## Tuning the band gap of YSc6InN8 (Cmmm) through the biaxial strain in the (001) plane

Using r2SCAN in VASP, we look for the biaxial strain in the (001) plane that brings the band gap of YSc6InN8 (Cmmm) to 0.832 eV, within 0.008 eV. All crystal structures had been relaxed with PBE before these calculations were run. What we have to work with is a fixed set of settings, namely 0, +1.5, +3 and +4.5 %.

The first run is at +3 %, and it comes out at 0.751 eV.

That is too low, and from a single run we can't tell which way to move, so the second run goes at 0 %. It gives 0.838 eV. That does it: at 0 % we get 0.838 eV, which meets the target of 0.832 eV, after two runs.